This section describes a search over 11 crystals that contain boron. The target is a formation energy of -0.234 eV/atom, with a tolerance of 0.040 eV/atom, and each formation energy is computed with PBE+D3(BJ) in VASP 6.6.1, one candidate at a time. We start from results that are already available. Earlier calculations give the following values of mean nearest-neighbour distance for the candidates.

<table>
<tr><th>candidate</th><th>mean nearest-neighbour distance (Å)</th></tr>
<tr><td>Al3B5As8 (P3m1)</td><td>2.13</td></tr>
<tr><td>InB3PN3 (Pmm2)</td><td>1.59</td></tr>
<tr><td>B6PN5 (Amm2)</td><td>1.48</td></tr>
<tr><td>In2B2PN3 (P3m1)</td><td>2.00</td></tr>
<tr><td>AlB6N7 (Fmm2)</td><td>1.47</td></tr>
<tr><td>Ga2B4P3N3 (Amm2)</td><td>1.66</td></tr>
<tr><td>GaB5PN5 (Amm2)</td><td>1.50</td></tr>
<tr><td>In3B5Sb8 (P3m1)</td><td>2.39</td></tr>
<tr><td>AlB3P4 (C2/m)</td><td>1.91</td></tr>
<tr><td>InB7P8 (Pmm2)</td><td>1.88</td></tr>
<tr><td>AlB7As2N6 (Pm)</td><td>1.61</td></tr>
</table>

In crystals that contain boron, as earlier results show, the formation energy is mostly higher when the mean nearest-neighbour distance is larger. This served as our guide in the search.

First we calculate In3B5Sb8 and obtain 0.435 eV/atom. The result is above the target. We therefore pick In2B2PN3, whose mean nearest-neighbour distance is smaller at 2.00 Å, and obtain 0.289 eV/atom. Too high, so we move to a smaller mean nearest-neighbour distance. The candidate Ga2B4P3N3 has 1.66 Å and gives -0.064 eV/atom. A straight-line estimate through the latest two results gives a mean nearest-neighbour distance of about 1.50 Å. Of the candidates not yet calculated, GaB5PN5 lies nearest, at 1.50 Å, and yields -0.617 eV/atom. The next candidate is chosen with a straight line through the last two results, which meets the target at a mean nearest-neighbour distance of about 1.61 Å. This is closest to AlB7As2N6 (1.61 Å), which gives -0.576 eV/atom. It is worth recording how this search ended. The runs completed so far, read alongside the search rule, indicate that the crystal we are looking for should have a mean nearest-neighbour distance between 1.61 Å and 1.66 Å. None of the remaining candidates lies in that window, so the search closes without a result. Of the crystals computed, Ga2B4P3N3 came closest, with -0.064 eV/atom.